# Which biaxial strain in the (001) plane gives CuAgO2 (C2/m) the wanted mean nearest-neighbour distance

Runs with PBE in VASP determine at which biaxial strain in the (001) plane the mean nearest-neighbour distance of CuAgO2 (C2/m) equals 1.938 Å, within 0.001 Å. Only the settings -3, -2, -1 and 0 % are available for runs.

Starting at 0 %, the calculation gives 1.943 Å.
The current result is too high, and stretching a crystal usually moves its atoms apart. The next run therefore uses -1 % and yields 1.939 Å.
The target of 1.938 Å is met within the tolerance, so no further run is needed.